Among 9 crystals that contain cobalt, a crystal with a density of 7.868 g/cm³, within 0.200 g/cm³, was sought by calculating the density of one candidate after another with PBEsol in VASP. Each candidate's mean atomic mass, which is known in advance, appears in the following table.

\begin{tabular}{lrr}
\hline
candidate & structure & mean atomic mass (u) \\
\hline
CoNiAs2O6 & P4mm & 36 \\
Fe3Co4Pd & Pm & 64 \\
KCoO2 & P4/nmm & 33 \\
In8CoCuPd2 & P422 & 104 \\
CoPd3Si2Ge2 & P4mm & 72 \\
CoSi2 & fluorite & 38 \\
Al2CoCu & Pmc2\_1 & 44 \\
Co2NiCu2 & R3m & 61 \\
VCoSi & Amm2 & 46 \\
\hline
\end{tabular}

Among crystals that contain cobalt, a higher mean atomic mass has in earlier results mostly gone with a higher density, which served as a guide in choosing the next candidate. For CoNiAs2O6, the first crystal calculated, the density is 5.733 g/cm³. Since the value falls short of the target, the next candidate is Co2NiCu2, whose mean atomic mass is higher at 61 u. Its result is 9.404 g/cm³. According to a linear estimate, the target corresponds to a mean atomic mass of about 51 u. The candidate closest to this among those left is VCoSi (46 u), with a result of 6.686 g/cm³. The search ended without a match. Taken together, the results and the rule that guided the search place the sought crystal at a mean atomic mass between 46 u and 61 u, yet none of the remaining candidates falls within that interval. The closest value obtained was that of VCoSi, at 6.686 g/cm³.